# A search for a set bulk modulus across crystals that contain silicon

Goal: pick, from 8 crystals that contain silicon, a crystal with a bulk modulus of 197 GPa within 7 GPa. The bulk modulus comes from r2SCAN runs in the unnamed plane-wave code, one candidate at a time.

Earlier calculations give the volume per atom of each candidate, as listed below.

| candidate | volume per atom (Å³) |
|---|---|
| ZrSi2 (Cmcm) | 16.75 |
| SiS2 (Ibam) | 26.53 |
| CoSi2 (fluorite) | 12.51 |
| TiSi2 (Fddd) | 13.97 |
| SiO2 (P4_12_12) | 14.30 |
| SiO2 (Fd-3m) | 16.89 |
| TiSi (Cmmm) | 14.38 |
| Mn3Si (Fm-3m) | 12.15 |

Earlier results for crystals that contain silicon show that a larger volume per atom mostly goes with a lower bulk modulus. This guides the choice of the next candidate.

1. The first calculation, for SiS2, returns a bulk modulus of 6 GPa.
2. That is too low, so the next candidate has a smaller volume per atom: TiSi, at 14.38 Å³. It gives 131 GPa.
3. Below target. Next comes Mn3Si, with a smaller volume per atom (12.15 Å³), and the result is 196 GPa.

The result lies within the tolerance, so this is the crystal we look for, found after three runs.